## Searching among crystals of space group P4mm for a chosen transverse speed of sound

We seek a crystal with a transverse speed of sound of 2.357 km/s, within 0.100 km/s, among 11 crystals of space group P4mm. Each candidate is calculated in turn with PET-OMAD-S, using UPET 0.3.1.

The table below lists the candidates together with their mean atomic mass, which is already known.

| candidate | mean atomic mass (u) |
|---|---|
| PbTiO3 | 61 |
| TiAlAg2 | 73 |
| Ti2CuAu | 89 |
| Mg2ZnCuS4 | 38 |
| InAuSn2 | 137 |
| Nb2V2CN3 | 43 |
| InCuSn | 99 |
| Cu2Ag2TeSe | 92 |
| Ti2CuRu | 65 |
| SrHfSb2Te2 | 127 |
| Hf3TiCN3 | 80 |

In crystals of space group P4mm, the transverse speed of sound and the mean atomic mass have mostly varied in opposite directions in earlier results. The search relies on this tendency when choosing candidates.

The calculation begins with InAuSn2 and yields 0.783 km/s.

The result is below the target. Moving to a lower mean atomic mass leads to InCuSn, whose mean atomic mass is 99 u. The calculation gives 0.770 km/s.

The result for InCuSn moved away from the target, against the rule of thumb. The mean atomic mass is therefore not all that counts. The search goes on. Since the result is too low, a candidate with a lower mean atomic mass is chosen. PbTiO3 has a mean atomic mass of 61 u and gives 2.318 km/s.

This crystal is therefore the one sought, and the search ends.